### A wanted minimum direct gap for Cs2InBiBrCl5 (I4mm): finding the right strain along [001] under uniaxial stress

For Cs2InBiBrCl5 (I4mm), a minimum direct gap of 2.501 eV is wanted, with a tolerance of 0.008 eV. The strain along [001] under uniaxial stress is changed from run to run, and the minimum direct gap is calculated each time with PBE0@PBE in GPAW. The crystal structures used here had been relaxed beforehand with a different method, PBE. It should be kept in mind that runs are possible at -2.25, -1.5, -0.75 and 0 % and at no other settings.

The first run is made at 0 %, and a value of 2.559 eV is obtained. A value that is too high was found at the first setting, which lies at the edge of the available range. All remaining candidates are on one side of it. -0.75 % is therefore chosen, and the result is 2.504 eV. The difference from the target, 2.501 eV, is now within the tolerance, so the search can be ended.